# Finding a set Debye temperature among crystals of space group R-3m

Target: a Debye temperature of 211.61 K, within 10.00 K. Candidates: 13 crystals of space group R-3m. Each is calculated in turn with PBEsol in the unnamed code. Known mean atomic mass for each candidate:

| candidate | mean atomic mass (u) |
|---|---|
| Pb8Te4SeS3 | 146.45 |
| ZrNbSi2 | 60.08 |
| Sn2SeS3 | 68.76 |
| TaNiSi4 | 58.66 |
| TiNiSi4 | 36.48 |
| La2Mg17 | 36.37 |
| Sc2TeSe | 74.12 |
| Gd2C | 108.84 |
| YGaN2 | 46.66 |
| Sc2GaIn2N5 | 45.93 |
| AgAu3O2 | 121.80 |
| SnPb6Se7 | 136.76 |
| KSbO2 | 48.21 |

For crystals of space group R-3m, earlier results indicate that the Debye temperature is mostly lower where the mean atomic mass is higher. The search uses this to decide which candidate to try.

Run 1 is La2Mg17. Its Debye temperature comes out as 386.12 K. This is too high. The next candidate is Sn2SeS3, whose mean atomic mass is higher, at 68.76 u. It gives 264.97 K. Linear estimate: a mean atomic mass of about 83.03 u. Nearest remaining candidate: Sc2TeSe, with 74.12 u. Result: 306.15 K. For Sc2TeSe, the value moved the wrong way. The mean atomic mass is not the only factor. The search goes on. Being too high, the value calls for a higher mean atomic mass. For Gd2C, with 108.84 u, the result is 204.76 K. That matches 211.61 K. Search done after four runs.